Which biaxial strain in the (100) plane brings the density of TeO2 (P4_12_12) to 6.216 g/cm³, within 0.020 g/cm³? The answer is sought with PBEsol in VASP. Calculations are available only at the following settings: -3, -1.5, 0, +1.5 and +3 %.

The search begins at 0 %, with a result of 6.122 g/cm³. So far the result is too low. It is known that stretching a crystal usually lowers its density. The search therefore continues with −3 % and obtains 6.305 g/cm³.

From the last two runs, a linear estimate gives about −1.5 %. The closest available setting, −1.5 %, yields 6.212 g/cm³. The search is complete, since the result now meets the target of 6.216 g/cm³ within the tolerance. It used three runs.